# Finding the pressure that gives Zr8Mo4CN3 (P-3m1) a chosen lattice parameter c

At which pressure does the lattice parameter c of Zr8Mo4CN3 (P-3m1) reach 28.9986 Å, within 0.0700 Å? We answer this with r2SCAN calculations in the unnamed code. Our calculations admit no settings other than 0, 4, 8 and 16 GPa.

We begin at 0 GPa and obtain 29.2878 Å. So far the value is too high. Given that pressure usually shortens the lattice parameters, the search turns to 4 GPa, where the calculation yields 28.9804 Å. The value falls within the tolerance, which concludes the search. The runs, interpolated, give 28.9986 Å exactly at about 3.76 GPa.